For PbS (rock salt), the minimum direct gap is to reach 0.158 eV, within 0.010 eV. The pressure needed for this is found with PBE calculations in GPAW. Values can be obtained at 0, 1.5, 3 and 4.5 GPa, but not in between.

The first run, at 0 GPa, gives 0.431 eV. Too high a result at the end of the range leaves only one direction open. The first run gave such a result. The next run therefore uses 1.5 GPa. It yields 0.337 eV. By a linear estimate from the last two runs, the target lies at about 4.4 GPa. The next run is at 4.5 GPa, the closest setting. It gives 0.157 eV. This lies close enough to the target of 0.158 eV. The search stops after three runs.